**Target minimum optical phonon frequency among crystals that contain arsenic**

This page records a search among 11 crystals that contain arsenic for a minimum optical phonon frequency of 44.48 cm⁻¹, within 3.00 cm⁻¹. Each candidate is calculated in turn with PBE in the unnamed plane-wave code. From earlier calculations, the following values of bulk modulus are available for the candidates:

| candidate | bulk modulus (GPa) |
|---|---|
| Al3As2P (P3m1) | 72 |
| In4As3P (Cmm2) | 51 |
| Ga6As (R-3m) | 43 |
| Al3As2P (Imm2) | 72 |
| GaInAs2N4 (P3m1) | 109 |
| Al5Sb2As2P (Cm) | 61 |
| AlGaInAs3 (Imm2) | 58 |
| GaIn2Sb2As (Cm) | 43 |
| WSiAs (P4/nmm) | 167 |
| GaIn2SbAs2 (P-3m1) | 57 |
| LiZnFe2As2 (P4mm) | 96 |

Previous calculations on crystals that contain arsenic mostly show a higher minimum optical phonon frequency for those with a higher bulk modulus. The search was guided accordingly. Al3As2P (P3m1) is calculated first, and its minimum optical phonon frequency comes out as 68.35 cm⁻¹. With the result above the target, Ga6As is calculated next, as its bulk modulus of 43 GPa is lower. This yields 42.76 cm⁻¹. The search is complete at this point. The crystal sought is this one, found after two runs.